### Picking out a crystal with the right band gap from crystals of space group P1

Our goal is a crystal with a band gap of 3.257 eV, within 0.100 eV, chosen from 13 crystals of space group P1. The calculations use PBE in Quantum ESPRESSO, and we run them for one candidate at a time. The following table gives one value per candidate: its volume per atom, as found in earlier calculations.

```
candidate     volume per atom (Å³)
Si3GeN4O2                    12.65
Zr2N2O                       13.01
Al7SbAs3P3                   23.13
Al7Sb3AsP3                   24.79
MgSiGeSnN4                   12.95
YScSiGeO7                    12.97
KIO3                         18.69
WO3                          16.17
Al2In4As5P                   26.81
HfSi2GeN4O2                  13.98
HfZn4Si2GeN8                 11.64
MgZn3Si4N8                   10.63
ZrSi2GeN4O2                  14.35
```

Among crystals of space group P1, a larger volume per atom mostly goes together with a smaller band gap, as earlier results show. This gives us a useful hint for choosing the next candidate. Our first choice is Al2In4As5P, and the calculation gives 0.325 eV. Too low. So the next pick has a smaller volume per atom. HfSi2GeN4O2, with 13.98 Å³, gives 3.718 eV. The last two results define a straight line, and that line meets the target at a volume per atom of about 15.72 Å³. Of the remaining candidates, WO3, with 16.17 Å³, is the best match. It gives 2.879 eV. A straight line through the last two results puts the target at a volume per atom of about 15.18 Å³. Of the candidates left, ZrSi2GeN4O2 comes nearest, with 14.35 Å³, and it gives 3.218 eV. This falls within the tolerance, so the search is complete after four runs, and this crystal is our answer.